For Ti2PBr (P-6m2), the density of states near the Fermi level should reach 0.64 states/eV per atom, within 0.01 states/eV per atom. The task is to find the biaxial strain in the (0001) plane at which this happens. Each run is an MS2 calculation in GPAW 26.7.0. The structures used here come from an earlier relaxation with PBE. Runs are possible only at the following settings: -1, 0, +1 and +2 %.

The first run, at 0 %, gives 0.56 states/eV per atom. This is too low. One result is not enough to tell which way to change the setting. I therefore tried +2 %, which gives 0.74 states/eV per atom. The last two runs define a straight line. This line reaches the target at roughly +0.9 %. The run at the nearest setting, +1 %, gives 0.64 states/eV per atom. This is within the tolerance. The search is complete.